Crystals of space group Cm screened by density

Task: among 15 crystals of space group Cm, find one with a density of 6.5 g/cm³ (tolerance 0.1 g/cm³). Method: PBEsol, in VASP 6.6.1, one candidate per run.

The mean atomic mass of each candidate is already known:

```json
[
  {"candidate": "Al5GaAs2P4", "mean atomic mass (u)": 39.9},
  {"candidate": "SiSn2C", "mean atomic mass (u)": 69.4},
  {"candidate": "AlGa4Sb5", "mean atomic mass (u)": 91.5},
  {"candidate": "Ga5SbAs3P", "mean atomic mass (u)": 72.6},
  {"candidate": "HfW3Si6Ge2", "mean atomic mass (u)": 87.0},
  {"candidate": "W3MoO12", "mean atomic mass (u)": 52.5},
  {"candidate": "ScInO3", "mean atomic mass (u)": 41.6},
  {"candidate": "Sb4Te5Se", "mean atomic mass (u)": 120.4},
  {"candidate": "Al2Ga9InN12", "mean atomic mass (u)": 40.2},
  {"candidate": "Sn5C3", "mean atomic mass (u)": 78.7},
  {"candidate": "ScAl2B5P8", "mean atomic mass (u)": 25.0},
  {"candidate": "Nb2AsP3", "mean atomic mass (u)": 58.9},
  {"candidate": "Y3Sc2BN6", "mean atomic mass (u)": 37.6},
  {"candidate": "TiMoCN", "mean atomic mass (u)": 42.5},
  {"candidate": "Zn5CdTe2S4", "mean atomic mass (u)": 68.6}
]
```

For crystals of space group Cm, earlier results indicate that mean atomic mass and density mostly rise together: a higher mean atomic mass usually means a higher density. The next candidate is picked on this basis.

Starting with Al2Ga9InN12, the density comes out as 5.8 g/cm³. The result falls short of the target. Next: W3MoO12, whose mean atomic mass is higher (52.5 u). Result: 6.2 g/cm³. Estimate (straight line, last two results): mean atomic mass of 61.7 u. Remaining candidate closest to it: Nb2AsP3, 58.9 u. Result: 6.1 g/cm³. Against the rule of thumb, Nb2AsP3 moved the result away from the target. Mean atomic mass alone does not decide, and the search goes on. Since the last result is too low, the next candidate has a higher mean atomic mass: Zn5CdTe2S4, at 68.6 u, giving 5.0 g/cm³. Result for Zn5CdTe2S4: further from the target, against expectation from mean atomic mass. The search continues nonetheless. Since the last result is too low, the next candidate has a higher mean atomic mass: AlGa4Sb5, at 91.5 u, giving 5.3 g/cm³. Too low. Next candidate, higher in mean atomic mass: Sb4Te5Se (120.4 u), with 6.5 g/cm³. This meets the target of 6.5 g/cm³, so the search ends with this crystal.